This search goes through 9 crystals that contain scandium one at a time, calculating the mean nearest-neighbour distance with HSE06 in the unnamed code, until one reaches 2.565 Å within 0.020 Å.

Known values of the mean atomic mass for the candidates are as follows.

| candidate | structure | mean atomic mass (u) |
|---|---|---|
| Sc2O3 | C2/m | 28 |
| Sc3GaInN5 | Imm2 | 39 |
| ScSbS2 | C2/c | 58 |
| Sc2InN3 | C2/c | 41 |
| YScAsTe | Cm | 84 |
| Sc2AlN3 | C2/c | 26 |
| Sc2GaN3 | C2/c | 34 |
| ScGa2InO6 | Imm2 | 40 |
| Sc3Ga4InO12 | C2/m | 36 |

Earlier results for crystals that contain scandium suggest that the mean nearest-neighbour distance is mostly larger where the mean atomic mass is higher, and the search uses this as a guide. We began with ScGa2InO6, which gives 1.976 Å. Too low. A higher mean atomic mass should help, so YScAsTe (84 u) comes next, giving 2.807 Å. That is too high, so next is a crystal with a lower mean atomic mass: ScSbS2, at 58 u. It gives 2.572 Å. That identifies the crystal sought, and no further candidates are needed.